Here is the question. At which biaxial strain in the (001) plane does the density of CsCu2Br3 (Cmcm) reach 4.427 g/cm³, within 0.009 g/cm³? We answer it with PBE calculations in the unnamed code. The catch is that runs exist for -3.6, -2.4, -1.2 and 0 % and for nothing in between.

The first run is at 0 %. It gives 4.255 g/cm³. Right now we are too low. From physics, stretching a crystal usually lowers its density. So the next run should use -2.4 %. That run gives 4.375 g/cm³.

The last two runs define a straight line. That line reaches the target around -3.4 %. So we go to -3.6 %, which gives 4.430 g/cm³. This is close enough to 4.427 g/cm³. We are done, after three runs.